The aim of this part of the work was to locate the strain along [1-100] under uniaxial stress for which the transverse strain of Cs2TiF6 (P-3m1) equals -0.80 % within a tolerance of 0.08 %. The calculations were carried out with PET-OMat-S+D3(BJ) in UPET. Since runs are possible only at -2.4, -1.2, +1.2 and +2.4 %, the answer is restricted to these values.

The first calculation, at -1.2 %, gives 0.40 %.
It is known that a crystal that is stretched in one direction usually shrinks across it. As the current result was too high, this pointed to +1.2 % as the next setting, and the run there gave -0.40 %.
A straight line through the last two results reaches the target at about +2.4 %. The nearest available setting is +2.4 %, which gives -0.76 %.
This value lies within the tolerance, so the search was complete after three runs.